At which pressure does the lattice parameter b of Cd4Te2SeS (Pm) come to 4.31 Å, within 0.01 Å? The question was answered with Stillinger-Weber calculations carried out in LAMMPS 22 Jul 2025. Runs are available at 0, 1, 2 and 4 GPa and at no other settings, which means the setting in question can only be one of these.

The search begins at 0 GPa, where the result is 4.38 Å.

It is known that pressure usually shortens the lattice parameters. With the current value too high, this pointed the search toward 2 GPa, and the run there gave 4.32 Å. This lies within the tolerance, so the search ends here after two runs.